## Setting the density of states near the Fermi level of Ti2Mo2Si3Ge (Pm) by varying the biaxial strain in the (001) plane

The question is which biaxial strain in the (001) plane gives Ti2Mo2Si3Ge (Pm) a density of states near the Fermi level of 0.464 states/eV per atom, with a tolerance of 0.004 states/eV per atom. PBEsol calculations in VASP settle it. Runs are restricted to -1, -0.5, 0, +0.5 and +1 %, and the search is confined to these settings.

Starting at +1 %, the result is 0.530 states/eV per atom. The search began at the limit of the available settings, and the result there was too high. With only one direction left open, the next run took +0.5 % and returned 0.506 states/eV per atom. Drawing a straight line through the last two results puts the target near -0.37 %. The run at -0.5 %, the nearest setting, gives 0.464 states/eV per atom. That result is within the tolerance, and the search stops after three runs.

Taken together, the runs form the sequence shown in the table below, from first to last.

```
strain (%)  DOS within 0.2 eV of the Fermi level (states/eV per atom)
1                                                               0.530
0.5                                                             0.506
-0.5                                                            0.464
```